The task: find, among 8 crystals that contain phosphorus, a crystal whose transverse speed of sound equals 3.8 km/s to within 0.1 km/s. PBE calculations in VASP handle one candidate at a time.

We start from the mean nearest-neighbour distance of the candidates, which earlier calculations provide and the following table shows.

```
candidate,structure,mean nearest-neighbour distance (Å)
Si3P4,P6_3,2.2525
In3As2P,I-4m2,2.6368
Al4PN3,P-43m,2.0042
Ga4Sb3P,P-43m,2.5424
Li5InP,P4/mmm,2.6206
Ni3P2Cl2,C2/m,2.3037
ZnSnPF,P4/mmm,2.3841
Al3PN2,P3m1,1.9782
```

Among crystals that contain phosphorus, a larger mean nearest-neighbour distance mostly goes with a lower transverse speed of sound, according to earlier results. This guides our choice of candidates. The first candidate is Li5InP, and its transverse speed of sound comes out as 2.7 km/s. The result falls short of the target. Next comes ZnSnPF, whose mean nearest-neighbour distance is smaller at 2.3841 Å, and it yields 2.0 km/s. With ZnSnPF, the value moves the wrong way, which shows that the mean nearest-neighbour distance is not the only factor. We keep searching. Since the value is too low, we choose Al4PN3, with a smaller mean nearest-neighbour distance of 2.0042 Å, and obtain 5.4 km/s. Fitting a straight line to the last two results places the target at a mean nearest-neighbour distance of about 2.1830 Å. Si3P4, at 2.2525 Å, is the closest of those left, and its result is 3.9 km/s. The answer is Si3P4: its value of 3.9 km/s meets the target of 3.8 km/s after four runs.